Picking a crystal with a set volume per atom from crystals of space group P-3m1

Among 10 crystals of space group P-3m1, which one reaches a volume per atom of 15.0 Å³, within 0.4 Å³? Candidates are calculated one by one with r2SCAN in VASP. Already known for every crystal is the mean atomic mass, given in the table below.

```
candidate   mean atomic mass (u)
LaYO3                      55.16
YGa5N6                     43.46
Hf2AlRu3                  114.53
CaCd2Sb2                  101.68
Sc2AlN3                    26.49
Sc2GaN3                    33.61
MgCdS2                     50.21
Sr3TaNb2O9                 51.57
Ba2MgO3                    57.83
Sc2BN3                     23.79
```

To pick the next candidate, it helps that earlier results for crystals of space group P-3m1 show the volume per atom mostly rising with the mean atomic mass: a higher mean atomic mass tends to mean a larger volume per atom.

Starting with YGa5N6, the result is 10.3 Å³. That is too low, so a crystal with a higher mean atomic mass comes next: Ba2MgO3, whose mean atomic mass is 57.83 u. It gives 16.9 Å³. A straight line through the last two results puts the target at a mean atomic mass of about 53.69 u. Of those left, LaYO3 comes nearest (55.16 u), and it gives 14.9 Å³. It falls within the tolerance, so the crystal has been found.